For FeWSn2 (P2_1), the question is which biaxial strain in the (010) plane gives a volume per atom of 18.395 Å³ within 0.030 Å³. It is answered with PET-OMat-S calculations, run in UPET 0.3.1. The choice is limited to 0, +0.8, +1.6 and +2.4 %, since these are the only settings at which runs can be made.

At 0 %, the first run yields 18.168 Å³. Here the value is too low, and stretching a crystal usually gives it more volume. This points to +0.8 % as the next setting, which yields 18.331 Å³. The result approached the target but fell short, so the search continues at +2.4 %, which gives 18.681 Å³. The runs at +0.8 % and +2.4 % bracket the target. The next run, at +1.6 %, gives 18.504 Å³. Since the results for +0.8 % and +1.6 % bracket 18.395 Å³ but neither is within the tolerance, no available setting meets the target. The closest result, 18.331 Å³, comes from +0.8 %. A linear estimate between the two puts the target at approximately +1.10 %.